# Zn2CdHgSe4 (P3m1): the biaxial strain in the (11-20) plane that gives a chosen mean nearest-neighbour distance

For Zn2CdHgSe4 (P3m1), the biaxial strain in the (11-20) plane is sought at which the mean nearest-neighbour distance equals 2.5680 Å to within 0.0020 Å. The runs use MACE-MPA-0 in MACE. Calculations can be done at -1, 0, +1 and +2 % and at no other setting.

At 0 %, the first run gives 2.5472 Å. It is known that stretching a crystal usually moves its atoms apart. With the current value too low, the search continues at +1 %, which yields 2.5566 Å. A straight line through the last two runs reaches the target at about +2.2 %. The nearest setting available is +2 %, which gives 2.5671 Å. The run at +2 % gives 2.5671 Å, which meets the target. The search took three runs.